### Biaxial strain in the (0001) plane needed for a given volume per atom in Sc5Al2N7 (R-3m)

At which biaxial strain in the (0001) plane does the volume per atom of Sc5Al2N7 (R-3m) reach 10.755 Å³, within 0.010 Å³? Calculations with PBE in VASP answer this. Calculations can be done for 0, +0.5, +1 and +1.5 % and for no other setting.

We start at 0 %. The result is 10.665 Å³.
The current value is too low. The next setting follows from physics, because stretching a crystal usually gives it more volume. We choose +0.5 %. It yields 10.752 Å³.
This is close enough to the target of 10.755 Å³. The search is complete.